Which of 10 crystals that contain selenium has a Debye temperature of 479.45 K, to within 4.00 K? To answer this, candidates are calculated one after another with PET-OMAD-S in UPET.

The mean atomic mass of each candidate is already known and is listed below.

| candidate | structure | mean atomic mass (u) |
|---|---|---|
| TlBiTeSe | C2/m | 155 |
| MgCd7Te5Se3 | Cm | 105 |
| CdPb3Te2SeS | P1 | 138 |
| LiIn2BiSeS | Imm2 | 93 |
| BiSe3 | P4/mmm | 111 |
| ZnPbSeS | R3m | 96 |
| TiSe | WC type | 63 |
| ZnGa2Se4 | I-4 | 74 |
| Pd4Te5Se3 | P3m1 | 108 |
| GeSnSe2 | P4/mmm | 87 |

Since earlier results for crystals that contain selenium show a lower Debye temperature mostly where the mean atomic mass is higher, the candidates are chosen with this in view. Starting with LiIn2BiSeS, one obtains a Debye temperature of 158.66 K. As the result falls short of the target, the next candidate should have a lower mean atomic mass. ZnGa2Se4, at 74 u, is chosen and yields 260.57 K. Since the result is too low, the search moves to a lower mean atomic mass. The candidate TiSe, whose mean atomic mass is 63 u, gives 479.47 K. It is thus the crystal that was sought, and the search ends here.